**Finding the pressure that gives Ga2AgAu (Heusler) a target Fermi velocity**

For Ga2AgAu (Heusler), the Fermi velocity should come to 11.215 ×10⁵ m/s, within 0.050 ×10⁵ m/s. Calculations with PBE in GPAW 26.7.0 determine the pressure needed. Calculations are available only at the following settings: 0, 3, 6 and 12 GPa.

The first run, at 0 GPa, gives 11.690 ×10⁵ m/s.

Starting at an extreme setting gave a value above the target. The remaining candidates therefore all lie on one side, and 3 GPa is tried next. The result is 11.489 ×10⁵ m/s.

A straight line through the last two runs reaches the target at about 7.1 GPa. The nearest available setting is 6 GPa, which gives 11.245 ×10⁵ m/s.

With this value inside the tolerance, no further runs are needed.

All runs from this section are collected in the following table in the order they were carried out.

```
pressure (GPa)  mean Fermi velocity (×10⁵ m/s)
0                                       11.690
3                                       11.489
6                                       11.245
```